Search over biaxial strain in the (100) plane for a given density of ZrO2 (Pca2_1)

The aim of this series of runs is to find the biaxial strain in the (100) plane at which the density of ZrO2 (Pca2_1) reaches 5.94 g/cm³, within 0.02 g/cm³. Each run is a PBE calculation in Quantum ESPRESSO. Runs can be carried out at -3.6, -2.4, -1.2 and 0 % and at no other settings.

At 0 %, the starting point, the calculation yields 5.88 g/cm³.

The value so far was too low, and since stretching a crystal usually lowers its density, the search moved to -2.4 %, which gave 6.07 g/cm³.

According to a linear estimate based on the last two runs, the target is reached at about -0.8 %. The nearest available setting is -1.2 %, where the result is 5.97 g/cm³.

No available setting gives a result within the tolerance of the target. The two neighbouring settings -1.2 % and 0 % bracket 5.94 g/cm³, and the closer of them, -1.2 %, gives 5.97 g/cm³. A straight line between their results would reach the target at about -0.8 %.